Search for the biaxial strain in the (001) plane that gives ZnO (zinc blende) a target strain normal to the plane

The question is at which biaxial strain in the (001) plane the strain normal to the plane of ZnO (zinc blende) reaches 1.51 %, within 0.30 %. Calculations with PET-OMAD-S+D3(BJ) in UPET answer it. No runs can be made at settings other than -2, -1, +1 and +2 %.

The search starts at +2 %. The result is -3.28 %. Status: the value is too low. Known relation: a crystal that is stretched in a plane usually gets thinner across it. Next setting: -1 %. Result: 1.57 %. This lies within the tolerance. The search ends after two runs.